Finding a match in bulk modulus among crystals that contain zirconium

Among 16 crystals that contain zirconium, I looked for one with a bulk modulus of 51 GPa, give or take 8 GPa. Each candidate was calculated separately with PET-OMat-S in UPET 0.3.1. The table below lists the mean nearest-neighbour distance of each candidate, as known from earlier calculations.

| candidate | mean nearest-neighbour distance (Å) |
|---|---|
| ZrV2N3 (P-3m1) | 2.125 |
| Ba2ZrTiO6 (P4mm) | 2.197 |
| Zr4NbCrN6 (P-3m1) | 2.230 |
| Zr6SiSnB (P-6) | 2.713 |
| ZrCu2PbTe4 (Pm) | 2.688 |
| ZrNiSi4 (R-3m) | 2.400 |
| Zr6GaTe2 (P-62m) | 2.871 |
| ZrHf5N8 (I-4) | 2.058 |
| Zr3Hf2N5 (I4/mmm) | 2.265 |
| Li4ZrTi3 (I4mm) | 2.861 |
| Zr3Hf3C2N2 (Pm) | 2.265 |
| ZrHf4TiN6 (C2/m) | 2.227 |
| ZrNb2PdSi4 (Pm) | 2.510 |
| ZrVSi4 (F222) | 2.568 |
| ZrAlN2 (P-3m1) | 2.157 |
| ZrTa2CrW2 (C2/m) | 2.724 |

Looking at earlier results for crystals that contain zirconium, those with a larger mean nearest-neighbour distance tend to have a lower bulk modulus. I used that to pick candidates. First up: ZrNiSi4, with a bulk modulus of 121 GPa. That's too high, so next is a crystal with a larger mean nearest-neighbour distance: ZrCu2PbTe4, at 2.688 Å. It gives 49 GPa. ZrCu2PbTe4 comes out at 49 GPa, which is close enough to 51 GPa. The search took two runs.